Among 8 tin-doped crystals that contain phosphorus, one with a change in volume per atom of 2.2 % is wanted, to within 0.1 %. The change in volume per atom is obtained for each candidate in turn with SevenNet-0+D3(BJ), using SevenNet 0.13.0. Previous calculations give the distance to the site's neighbours for each of the candidates. These values are set out in the table that follows.

| candidate | crystal structure | defect | mean distance to neighbours (Å) |
|---|---|---|---|
| Al6Sb2As3P | Cm | Sn-doped, cell of 24 atoms | 2.600 |
| Al2AsP | R3m | Sn-doped, +1.2% biaxial strain in the (0001) plane, cell of 28 atoms | 2.605 |
| Ga4As3P | R3m | Sn-doped, −0.5% biaxial strain in the (0001) plane, cell of 32 atoms | 2.567 |
| CdP2 | Pna2_1 | Sn-doped, cell of 24 atoms | 2.518 |
| Al4As3P | P-43m | Sn-doped, cell of 32 atoms | 2.602 |
| AlGaIn2P4 | P3m1 | Sn-doped, cell of 32 atoms | 2.560 |
| K2BaMgP2O8 | P-3m1 | Sn-doped, cell of 42 atoms | 1.940 |
| Ga2InP3 | P3m1 | Sn-doped, cell of 24 atoms | 2.538 |

In earlier results for tin-doped crystals that contain phosphorus, a smaller change in volume per atom was mostly found where the distance to the site's neighbours was larger. This relation, limited to tin-doped crystals that contain phosphorus, is used to select candidates.

Beginning with Sn-doped Al4As3P, the result is 1.2 %. That falls short, so the next candidate is Sn-doped CdP2, with a smaller distance to the site's neighbours of 2.518 Å. The calculation gives 2.9 %. A linear estimate based on the last two results puts the required distance to the site's neighbours at about 2.553 Å. The nearest candidate left is Sn-doped AlGaIn2P4, with 2.560 Å, and the calculation gives 1.5 %. The last two results, taken on a straight line, point to a distance to the site's neighbours of about 2.539 Å. Of those still untried, Sn-doped Ga2InP3 (2.538 Å) lies closest, and it gives 2.1 %. The search therefore ends here, after four runs, with this crystal as the answer.